A target cohesive energy among crystals that contain strontium

The question is which of 10 crystals that contain strontium has a cohesive energy of 4.9 eV/atom, within 0.1 eV/atom. The cohesive energy is calculated one candidate at a time with r2SCAN in VASP. Each candidate's mean atomic mass is already known. The table below shows these values.

| candidate | mean atomic mass (u) |
|---|---|
| Sr3PbO4 (Pm-3m) | 67 |
| SrCa2O3 (Immm) | 36 |
| SrO2 (I4/mmm) | 40 |
| SrMgC4 (Cmmm) | 27 |
| Sr2SiGeO6 (Fm-3m) | 37 |
| SrCd2O3 (Immm) | 60 |
| SrO (P6_3/mmc) | 52 |
| SrMg2O3 (Immm) | 31 |
| Sr2SiGeN4 (I-4) | 41 |
| SrO (rock salt) | 52 |

Within crystals that contain strontium, the mean atomic masses and cohesive energies from earlier results mostly move in opposite directions. A higher mean atomic mass thus points to a lower cohesive energy. This guides which candidate is tried next.

We start with SrMgC4. The calculation gives 5.5 eV/atom.

The result exceeds the target. So we choose Sr2SiGeN4, whose mean atomic mass is higher at 41 u. Its result is 4.9 eV/atom.

This is the crystal that was looked for. No further candidates need to be checked.